At which biaxial strain in the (0001) plane does the density of MgZnSe2 (R-3m) come to 5.19 g/cm³, within 0.01 g/cm³? Calculations with PBEsol in GPAW answer this. Runs are available only at the following settings: -1, 0, +1 and +2 %.

At 0 %, the starting point, the result is 5.33 g/cm³.

The value so far is too high. Since stretching a crystal usually lowers its density, the next setting to try is +1 %, and it gives 5.26 g/cm³.

The last two runs, joined by a straight line, give an estimate of about +2.0 %. The next run therefore goes to +2 %, the nearest available setting, giving 5.19 g/cm³.

That is within the tolerance, so the search ends here.